The question is at which biaxial strain in the (100) plane the volume per atom of AlInP2 (P-4m2) reaches 23.116 Å³, within 0.050 Å³. It is answered by PBE+D3(BJ) calculations in SIESTA. Runs may be carried out at 0, +0.8, +1.6 and +2.4 %, and at no other settings.

The search is started at 0 %, where 22.985 Å³ results. It is known that stretching a crystal usually gives it more volume. With the current value too low, the search was therefore moved to +1.6 %, which gave 23.483 Å³. The results at 0 % and +1.6 % lie on either side of the target. A run at +0.8 %, in between, gives 23.231 Å³. The target of 23.116 Å³ could not be met within the tolerance. It lies between the results for 0 % and +0.8 %, two neighbouring settings, of which +0.8 % comes closer with 23.231 Å³. Interpolating linearly between the two results, 23.116 Å³ is reached at about +0.43 %.